# Tuning the volume per atom of Nb8C3N5 (Pmmm) by biaxial strain in the (001) plane

For Nb8C3N5 (Pmmm), the question was at which biaxial strain in the (001) plane its volume per atom would equal 11.251 Å³, to within 0.009 Å³. Runs with PET-MAD-S 1.6 in UPET were made to answer it. Only the settings 0, +0.5, +1 and +1.5 % were available for the runs.

Starting at +0.5 %, the first result was 11.131 Å³. At this stage the result was too low. It is known that stretching a crystal usually gives it more volume, so the search moved to +1 %. There the value was 11.190 Å³. Drawing a straight line through the last two results placed the target near +1.52 %. The closest setting available was +1.5 %, and it gave 11.249 Å³. This was within the tolerance, and the search ended there.

The runs were recorded as follows, listed in the order of execution.

| strain (%) | volume per atom (Å³) |
|---|---|
| 0.5 | 11.131 |
| 1 | 11.190 |
| 1.5 | 11.249 |